# Finding the share of Sr replaced by Ca at which SrO (rock salt) reaches a target band gap

The question: at which share of Sr replaced by Ca does the band gap of SrO (rock salt) reach 3.414 eV, within 0.020 eV? We answer it with OFR2 calculations in VASP. Only 0, 25, 50, 75 and 100 % can be used as settings.

The first run is at 100 %. It gives 3.764 eV. The first run used the setting at one end of the range, and its value came out too high. Only settings on one side remain, so 75 % is next. It gives 3.466 eV. That moved toward the target but did not reach it. We continue to 50 %, which gives 3.406 eV. This meets the target of 3.414 eV. The search took three runs.